The aim is to establish, by r2SCAN calculations in GPAW, the pressure at which the lattice parameter a of YZn (CsCl type) equals 3.5527 Å to within 0.0020 Å. Only the settings 0, 0.5, 1 and 2 GPa are available for calculation.

The first run, at 0 GPa, gives 3.5605 Å. The result stands too high, and pressure usually shortens the lattice parameters. On that basis 0.5 GPa is chosen next and gives 3.5516 Å. The value falls within tolerance, which concludes the search after two runs. By interpolation between the runs, the value would be exactly 3.5527 Å at roughly 0.438 GPa.